We search 15 crystals that contain selenium for a density of 5.28 g/cm³, within 0.10 g/cm³. Each candidate is calculated in turn with r2SCAN in VASP 6.6.1.

We already know the mean atomic mass of every candidate. The values are listed here.

| candidate | structure | mean atomic mass (u) |
|---|---|---|
| CsInSe | Cmcm | 109 |
| SnPb3Te2Se2 | Pmmm | 144 |
| Mg2InCuSe4 | P1 | 68 |
| Zn3HgSe4 | P3m1 | 89 |
| ZnSnSeS | P4/mmm | 74 |
| AlInSe3 | R-3 | 76 |
| Pb2TeSe | R3m | 155 |
| TeSe3 | R-3c | 91 |
| LaNbSe4 | C2/c | 91 |
| CsCu4Se3 | P4/mmm | 78 |
| Sn8SeS7 | P2/m | 78 |
| Cd3SeS2 | R3 | 80 |
| In3CuSb2Se2 | P-4m2 | 101 |
| Cd2PbSe3 | P-3m1 | 111 |
| ZnSe | P6_3mc | 72 |

Earlier work on crystals that contain selenium shows a trend. A higher mean atomic mass mostly comes with a higher density. The next candidate is chosen with this in mind.

1. We start with AlInSe3. The calculated density is 5.45 g/cm³.
2. This lies above the target. We therefore try ZnSe, whose mean atomic mass is lower, at 72 u. Its result is 5.26 g/cm³.

This is the answer. ZnSe reaches 5.26 g/cm³ and meets the target after two runs.